At what strain along [001] under uniaxial stress does the volume per atom of ScVSi2 (Pmc2_1) come to 15.02 Å³, within 0.01 Å³? Calculations with PBEsol in GPAW answer this. The available settings are limited to 0, +1.5, +3 and +4.5 %.

We start at +4.5 % and get 15.30 Å³. Our current value is too high, and stretching a crystal usually gives it more volume. The search therefore moves to +1.5 %, which gives 15.11 Å³. Drawing a straight line through the last two results, we expect the target near +0.1 %. We take the closest available setting, 0 %, and get 15.02 Å³. This is close enough to the target, and no further runs are needed.